**Search over biaxial strain in the (001) plane for a target volume per atom in Si7Sn (Pm)**

Below, the biaxial strain in the (001) plane is varied for Si7Sn (Pm) until its volume per atom lies within 0.02 Å³ of 21.75 Å³. The calculations were done in UPET 0.3.1 with PET-MAD-S 1.6. Calculations are available only at the following settings: -1.5, -1, -0.5 and 0 %.

The first run, at -0.5 %, gives 21.62 Å³.

The value so far is too low. Since stretching a crystal usually gives it more volume, the next run moves to 0 %, which gives 21.75 Å³.

This is within the tolerance, so the search stops here.